Calculations with PBE+D3(BJ), run in GPAW, are used to find the biaxial strain in the (0001) plane at which Ga4Te3Se (P3m1) has a volume per atom of 28.928 Å³ to within 0.040 Å³. No settings other than 0, +0.75, +1.5 and +2.25 % are available for calculation.

The first run, at +1.5 %, gives 29.194 Å³. So far the value is too high. It is known that stretching a crystal usually gives it more volume. Accordingly, 0 % is tried next and gives 28.600 Å³. A linear estimate from the last two runs puts the target near +0.83 %. The closest setting available, +0.75 %, gives 28.913 Å³. The result is close enough to the target, and no further runs are needed.